# Which of the crystals of space group P-3m1 that contain oxygen reaches a chosen band gap

The task is to find, among 15 crystals of space group P-3m1 that contain oxygen, a crystal with a band gap of 3.051 eV within 0.100 eV. We use PBEsol in SIESTA 5.4.2 and treat the candidates one by one.

The following table gives, for every candidate, the formation energy known from earlier calculations.

```
candidate,formation energy (eV/atom)
LaTiAl2O6,-2.97
Ba2SrO3,-2.84
ScGaCu2O4,-1.90
LaLuAl2O6,-3.24
ScAl2InO6,-2.89
LaSc2BiO6,-3.02
Zr2NbO6,-3.30
Li2FeO2,-1.53
YScAl2O6,-3.39
Sc2GaInO6,-2.62
SiGeO4,-1.93
Li2Ag4O3,-0.51
YAl2InO6,-2.86
GaInCu2O4,-1.20
ScTlCu2O4,-1.50
```

The choice of the next candidate follows a trend seen in earlier results for crystals of space group P-3m1 that contain oxygen: a higher formation energy mostly comes with a smaller band gap.

A first calculation, for LaTiAl2O6, returns 0.000 eV. Too low a value calls for a lower formation energy. With -3.39 eV/atom, YScAl2O6 fits, and its calculation yields 3.832 eV. A linear estimate from the last two results places the target near a formation energy of -3.30 eV/atom. We take Zr2NbO6, the closest of those left at -3.30 eV/atom, and obtain 0.000 eV. This search does not reach its target of 3.051 eV. After three runs, the results and the guiding rule confine the formation energy of the wanted crystal to values between -3.39 eV/atom and -3.30 eV/atom, a range that no untried candidate occupies. The value nearest to it is 3.832 eV, obtained for YScAl2O6.